Adjusting biaxial strain in its plane to reach a set work function for TaMoO4 (single layer)

For TaMoO4 (single layer), the biaxial strain in its plane that gives a work function of 7.274 eV, within 0.007 eV, is sought here with PBEsol in GPAW. Calculations can be carried out only at the following settings: -1.5, -0.75, 0, +0.75 and +1.5 %.

The search starts at -0.75 %, which gives 7.343 eV. This is too high, and one run does not show which way to go, so a second run is made at +0.75 %. It gives 7.277 eV. Here the result falls within the tolerance, which concludes the search.